**Which pressure gives the wanted volume per atom for Ba2TeO (P3m1)**

I looked for the pressure at which Ba2TeO (P3m1) has a volume per atom of 37.9 Å³, within 0.3 Å³. The runs used PBE in GPAW 26.7.0. Keep in mind that the settings are limited to 0, 1.5, 3 and 4.5 GPa.

I started at 0 GPa. That gave 40.2 Å³. So far the value is too high. Since pressure lowers the volume per atom, the next setting should be 1.5 GPa. It gives 37.8 Å³. This lies within the tolerance of the target. The search took two runs. Interpolating between runs, exactly 37.9 Å³ would be reached at about 1.44 GPa.